This search covers 13 crystals that contain hafnium. The goal is a maximum zone-centre phonon frequency without LO shift of 159.2 cm⁻¹, within 20.0 cm⁻¹. Candidates are calculated one at a time with SevenNet-l3i5 in SevenNet 0.13.0.

We start from known values. The table shows the mean nearest-neighbour distance of each candidate, taken from earlier calculations.

```json
[
  {"candidate": "Zr2HfCrN4", "structure": "R3m", "mean nearest-neighbour distance (Å)": 2.202},
  {"candidate": "Hf2InAgO6", "structure": "P4/mmm", "mean nearest-neighbour distance (Å)": 2.198},
  {"candidate": "Hf3Mo2N5", "structure": "Immm", "mean nearest-neighbour distance (Å)": 2.222},
  {"candidate": "Zr4HfO10", "structure": "I4/m", "mean nearest-neighbour distance (Å)": 2.213},
  {"candidate": "Hf2TiRuO8", "structure": "P2", "mean nearest-neighbour distance (Å)": 1.982},
  {"candidate": "HfCoBi", "structure": "half-Heusler", "mean nearest-neighbour distance (Å)": 2.766},
  {"candidate": "Hf2Sn2Pb3C3", "structure": "R3m", "mean nearest-neighbour distance (Å)": 2.414},
  {"candidate": "HfTaSnC", "structure": "P3m1", "mean nearest-neighbour distance (Å)": 2.406},
  {"candidate": "HfSiN2O", "structure": "Cc", "mean nearest-neighbour distance (Å)": 1.735},
  {"candidate": "MgHfZn3O6", "structure": "R3m", "mean nearest-neighbour distance (Å)": 2.023},
  {"candidate": "ZrHf2TiSe8", "structure": "P-42m", "mean nearest-neighbour distance (Å)": 2.634},
  {"candidate": "Sr2HfSnO6", "structure": "I4/m", "mean nearest-neighbour distance (Å)": 2.189},
  {"candidate": "Hf2Cr3CN4", "structure": "R-3m", "mean nearest-neighbour distance (Å)": 2.147}
]
```

The choice is guided by earlier results for crystals that contain hafnium. In those, the mean nearest-neighbour distance and the maximum zone-centre phonon frequency without LO shift mostly move in opposite directions. A larger mean nearest-neighbour distance therefore points to a lower maximum zone-centre phonon frequency without LO shift. The first calculation is for Hf3Mo2N5. It gives 569.6 cm⁻¹. This is too high. So we pick a crystal with a larger mean nearest-neighbour distance: HfCoBi, with 2.766 Å. It gives 160.6 cm⁻¹. This crystal meets the tolerance. The search ends after two runs.